# Screening of crystals that contain zinc for a target longitudinal speed of sound

Of 13 crystals that contain zinc, one is sought whose longitudinal speed of sound comes to 3.502 km/s, within 0.100 km/s. Each candidate is calculated in turn with PET-MAD-S 1.6 in UPET 0.3.1.

Known values of the mean atomic mass for all candidates:

| candidate | structure | mean atomic mass (u) |
|---|---|---|
| Zn2Cd4Te5Se | Pmm2 | 108.1 |
| ZnCdHgTe3 | P3m1 | 126.9 |
| MgZnH3F | Cm | 18.6 |
| ZnCdPF | P-6m2 | 56.9 |
| Zn2Cd3HgS6 | P3m1 | 71.7 |
| Zn2BeSeS2 | Imm2 | 47.1 |
| Zn4SeS3 | P-43m | 54.6 |
| LiZn5 | P-62m | 55.6 |
| NaY2Zn8In | Pmm2 | 69.9 |
| TiZnCu2Se2S2 | Fmm2 | 57.8 |
| Zn2Au3 | R-3m | 144.3 |
| Zn4HgSe2S3 | Cm | 71.6 |
| MgZn2Hg3S6 | P3m1 | 79.1 |

For crystals that contain zinc, earlier results link a higher mean atomic mass to a lower longitudinal speed of sound in most cases. The choice of the next candidate follows this trend.

The calculation for Zn4SeS3 comes first and yields 5.085 km/s. This is too high, so the next candidate has a higher mean atomic mass: ZnCdHgTe3, at 126.9 u. It gives 3.134 km/s. Drawing a straight line through the last two results gives a mean atomic mass of about 113.3 u. Zn2Cd4Te5Se, with 108.1 u, lies nearest and yields 3.393 km/s. To raise the result, a crystal with a lower mean atomic mass is taken: Zn2Cd3HgS6 (71.7 u). Its result is 4.137 km/s. Too high, so the search moves to a higher mean atomic mass. The choice is MgZn2Hg3S6, with 79.1 u, which gives 3.901 km/s. The search ends without a match. From the results so far and the rule that guided the search, the wanted crystal should have a mean atomic mass between 79.1 u and 108.1 u, yet no untried candidate falls in that range. The closest result was 3.393 km/s, for Zn2Cd4Te5Se.